The task is to find, among 13 magnesium interstitials, one with a defect formation energy of 3.28 eV, within 0.10 eV. Candidates are calculated one by one with MACE-MPA-0 in MACE.

For each candidate, the maximum shift of a host atom is known from earlier calculations. The table shows these values.

```
candidate       crystal structure                             defect  max. shift of a host atom (Å)
Mg2SiSnN4                     I-4  Mg interstitial, cell of 33 atoms                            0.4
MgTiO3                       C2/m  Mg interstitial, cell of 31 atoms                            0.7
Ba4Mg2In2Si3Ge               Fmm2  Mg interstitial, cell of 25 atoms                            0.6
MgZn2SeS2                    P3m1  Mg interstitial, cell of 25 atoms                            2.6
MgZn3O4                      P3m1  Mg interstitial, cell of 33 atoms                            0.4
MgSc2Se4                   spinel  Mg interstitial, cell of 29 atoms                            2.0
MgSi2                        R-3m  Mg interstitial, cell of 49 atoms                            0.6
MgZnSe2                      P3m1  Mg interstitial, cell of 37 atoms                            0.3
MgZnAg6                    P4/mmm  Mg interstitial, cell of 33 atoms                            2.9
Mg2Zn3CdO6                   P3m1  Mg interstitial, cell of 37 atoms                            2.4
MgTe                     wurtzite  Mg interstitial, cell of 37 atoms                            0.2
Mg2SeS                      F-43m  Mg interstitial, cell of 33 atoms                            0.2
Mg3SeS2                     I-4m2  Mg interstitial, cell of 31 atoms                            0.2
```

Among magnesium interstitials, those with a larger maximum shift of a host atom mostly have a lower defect formation energy. We use this trend to choose the next candidate.

For the first candidate, the Mg interstitial in MgSc2Se4, the defect formation energy is 0.18 eV. Below target. We move to a smaller maximum shift of a host atom and calculate the Mg interstitial in MgTe, at 0.2 Å. This gives 3.33 eV. This is within the tolerance. The search is complete.